We sought the biaxial strain in the (0001) plane at which the volume per atom of Ga2In2TeSe3 (P3m1) reaches 27.44 Å³, within 0.02 Å³, using LDA calculations in SIESTA 5.4.2. Runs can be carried out only at 0, +0.5, +1 and +1.5 %, with no intermediate settings.

We began at +0.5 %, which yields 27.59 Å³.

It is known that stretching a crystal usually gives it more volume. As the value reached so far is too high, the search moves to the side this points to, where 0 % gives 27.43 Å³. Since this is within the tolerance, the search is complete after two runs.